# Pressure as a control on the density of Ti2Al5Ni (P2)

The question here concerns Ti2Al5Ni (P2): for what pressure is its density equal to 4.256 g/cm³, within 0.020 g/cm³? I address it with PBEsol, as implemented in VASP. Calculations are available only at the following settings: 0, 4, 8 and 16 GPa.

I started the search at 0 GPa, where the value comes out as 3.993 g/cm³. The value so far is too low. Since pressure raises the density, I move to 4 GPa, which gives 4.128 g/cm³. A linear estimate from the last two results places the target near 7.8 GPa. I therefore ran at 8 GPa, the closest setting available, which gives 4.252 g/cm³. That is close enough to 4.256 g/cm³, and the search is complete.